**Searching crystals that contain ruthenium for a chosen density of states near the Fermi level**

Among 12 crystals that contain ruthenium, we look for one with a density of states near the Fermi level of 0.916 states/eV per atom, to within 0.030 states/eV per atom. Each candidate is calculated in turn with revPBE, using Quantum ESPRESSO. The crystal structures were relaxed beforehand with PBE.

Each candidate's mean atomic mass is known in advance. Here they are.

```
candidate  structure  mean atomic mass (u)
BaSrRu2O6       Imm2                  52.3
SrRuO3          Imma                  47.3
ZrHfRu3N5       Imm2                  64.3
IrRu            Pmmn                 146.6
BaRu2PbO6       Imm2                  64.3
Ni2RuSi6       P-3m1                  43.0
Sr2HfRuO6     P4/mmm                  55.1
AlNi6Ru       P4/mmm                  60.0
Ba2TaRuO6     P4/mmm                  65.3
IrRu            R-3m                 146.6
RuBiO3           R3m                  71.6
Co2NiRu         Pmm2                  69.4
```

We are guided by earlier results for crystals that contain ruthenium, in which those with a higher mean atomic mass mostly show a higher density of states near the Fermi level.

For Sr2HfRuO6, the first candidate, the density of states near the Fermi level is 0.485 states/eV per atom. The value falls short, so we go to RuBiO3, whose mean atomic mass of 71.6 u is higher. We obtain 0.528 states/eV per atom. The result falls short of the target. Next comes IrRu (Pmmn), with a higher mean atomic mass of 146.6 u, and it gives 0.921 states/eV per atom. The search is complete after three runs, since this crystal meets the requirement.